I look among 10 crystals of space group P3m1 for one with a Debye temperature of 742 K, to within 20 K. Each candidate is calculated in turn with r2SCAN in VASP.

For all candidates the mean atomic mass is known beforehand, as listed here:

| candidate | mean atomic mass (u) |
|---|---|
| YBiO3 | 69 |
| CdHg2Te2S | 133 |
| GeC | 42 |
| MgSnPbSe3 | 98 |
| Al2GaP3 | 36 |
| GaAlAs2 | 62 |
| B2PN | 17 |
| In3P2N | 70 |
| AlBAsN | 32 |
| AlIn2P3 | 58 |

Earlier results for crystals of space group P3m1 show that those with a higher mean atomic mass mostly have a lower Debye temperature. I use this to choose the next candidate. First candidate: MgSnPbSe3. Its Debye temperature comes out as 242 K. Too low. I switch to a lower mean atomic mass, choosing GeC at 42 u: 751 K. This crystal meets the target of 742 K, and the search is over.